Candidates: 14 crystals of space group P4/mmm that contain titanium. Target density of states near the Fermi level: 1.784 states/eV per atom, within 0.050 states/eV per atom. Method: PBE in the unnamed plane-wave code, one candidate at a time. Each candidate has a volume per atom from earlier calculations. These are listed below.

| candidate | volume per atom (Å³) |
|---|---|
| TiAlCo2 | 12.4 |
| Sr2TiRuO6 | 12.2 |
| Ti2CuPt | 15.3 |
| TiAlC2 | 10.1 |
| Ba2TiTaO6 | 13.6 |
| TiNi | 13.5 |
| TiWC2 | 10.2 |
| BaHfTi2O6 | 12.1 |
| ZrTiC2 | 11.7 |
| TiNbPb2O6 | 13.1 |
| KTi2FeO6 | 11.6 |
| TiAl | 16.2 |
| HfTi3 | 18.7 |
| Ca2TiRuO6 | 11.8 |

The choice is guided by earlier results for crystals of space group P4/mmm that contain titanium. There, a larger volume per atom usually means a higher density of states near the Fermi level.

The first candidate is TiAl. Its density of states near the Fermi level comes out at 0.917 states/eV per atom. That is too low. The next candidate has a larger volume per atom: HfTi3, at 18.7 Å³. It gives 1.794 states/eV per atom. This crystal meets the target of 1.784 states/eV per atom. The search stops.